To find the biaxial strain in the (001) plane at which Ti4Si3Ge (P2/m) has a volume per atom of 14.98 Å³, within 0.02 Å³, a series of PBE calculations was run in CP2K. Runs can be performed at -2.4, -1.6, -0.8 and 0 %, and at no settings in between.

At 0 %, the first calculation gives a value of 15.22 Å³.

At this point the result is too high. It is known that stretching a crystal usually gives it more volume. This points the search toward -1.6 %, where the value is 14.99 Å³. This is within the tolerance of the target, so the search ends here.